The pressure is sought at which the Debye temperature of Al (fcc) reaches 538 K, within 6 K. This is answered by calculations with PET-OMAD-S in UPET. Only the settings 0, 3, 6 and 12 GPa are available for runs.

First, 0 GPa is tried. It gives 482 K. Too low a value was returned by the first run. That run had been made at an extreme setting. For this reason the remaining candidates all lie on one side, and 6 GPa is taken next. The result is 541 K. The result is close enough to 538 K, and the search is complete.